**Search among films with (010) faces that contain sulfur for a target ionisation energy**

Which of 8 films with (010) faces that contain sulfur has an ionisation energy of 5.162 eV, within 0.040 eV? The ionisation energy is calculated for one candidate at a time with LDA in VASP 6.6.1. Geometries were taken from a prior relaxation with PBE. Previously calculated band gap for each candidate:

| candidate | crystal structure | film | band gap (eV) |
|---|---|---|---|
| GeSnS2(010) | Cm | 7.9 Å | 0.973 |
| Ge5Te4S(010) | Cm | 8.3 Å | 0.765 |
| Ge2TeS(010) | Cm | 8.1 Å | 0.881 |
| Ge4SnTe4S(010) | Cm | 8.4 Å | 0.764 |
| Cu2GeS3(010) | Cc | 11.3 Å | 0.347 |
| Zn2CdSe2S(010) | Cm | 8.1 Å | 1.616 |
| ScInS3(010) | Cm | 3.8 Å | 2.024 |
| Cd4SeS3(010) | Cm | 10.6 Å | 1.437 |

In earlier results for films with (010) faces that contain sulfur, the ionisation energy is mostly higher when the band gap is larger. This is used to choose the next candidate.

Starting with ScInS3(010) gives an ionisation energy of 6.584 eV. Since the value is above the target, a candidate with a smaller band gap follows: Ge4SnTe4S(010), at 0.764 eV. Result: 5.055 eV. From the last two points, a linear estimate points to a band gap of roughly 0.852 eV. Ge2TeS(010), with 0.881 eV, is the nearest candidate left. Its result is 5.167 eV. This crystal meets the criterion, so no further candidates are checked.